Here the task was to find, among 11 crystals that contain magnesium, a crystal with a band gap of 3.0 eV (tolerance 0.2 eV). We worked through them one by one with r2SCAN calculations in the unnamed plane-wave code.

Here is the formation energy for each candidate, as known from earlier calculations.

| candidate | formation energy (eV/atom) |
|---|---|
| Lu3MgO (Pm-3m) | -1.23 |
| La12Mg2InPb (P1) | -0.21 |
| MgGa2Te2Se2 (C2) | -0.76 |
| MgPb2TeO6 (Fm-3m) | -1.62 |
| MgAu (CsCl type) | -0.61 |
| ScAlMgO4 (R3m) | -3.38 |
| MgNb2O6 (C2/m) | -2.92 |
| MgScTlAg (F-43m) | -0.28 |
| MgZn3Te4 (P3m1) | -0.67 |
| MgPb2H6 (I4/mmm) | 0.29 |
| Mg4Zn3O7 (C2/m) | -2.36 |

We relied on a trend from earlier results for crystals that contain magnesium: a higher formation energy mostly came with a smaller band gap.

1. We started with MgGa2Te2Se2, which gave 2.0 eV.
2. To bring the value up, the next pick had a lower formation energy. It was Lu3MgO, whose formation energy was -1.23 eV/atom, and the result was 0.0 eV.
3. This time the rule of thumb failed. Lu3MgO took us further from the target, so the formation energy was not all that counted. We kept going. Since the result was below the target, we moved to a lower formation energy and took MgNb2O6 (-2.92 eV/atom), which gave 4.4 eV.
4. The linear estimate from the last two results gave a formation energy of about -2.38 eV/atom for the target. Nearest among the rest was Mg4Zn3O7, at -2.36 eV/atom, with a result of 3.0 eV.

So this crystal was the one, and the search ended.